Search for a given minimum direct gap among crystals that contain aluminium

The search looked for a minimum direct gap of 0.5 eV, within 0.1 eV, among 9 crystals that contain aluminium. Each candidate was calculated in turn in SIESTA at the AM05 level. Before these calculations, all structures had been relaxed with PBE.

The mean atomic mass was already known for each candidate and is listed below.

| candidate | structure | mean atomic mass (u) |
|---|---|---|
| AlGaBN3 | P3m1 | 24.92 |
| NbAlO4 | P-4m2 | 30.65 |
| Al2GaInN4 | P3m1 | 36.82 |
| Ga3AlAs4 | Cm | 66.98 |
| Al4GaP5 | I-4 | 33.25 |
| Al2In3P5 | R3m | 55.33 |
| AlGa2In2N5 | C222_1 | 46.61 |
| AlInO3 | R3 | 37.96 |
| AlGaInN3 | P3m1 | 42.26 |

In earlier results for crystals that contain aluminium, those with a higher mean atomic mass tended to have a smaller minimum direct gap. Candidates were chosen with this in mind.

First, Al2In3P5 was taken, giving a minimum direct gap of 1.3 eV. Since the value exceeded the target, the next candidate was Ga3AlAs4, with a higher mean atomic mass of 66.98 u. Its result was 0.5 eV. With this result the crystal sought was found, and no further candidates were calculated.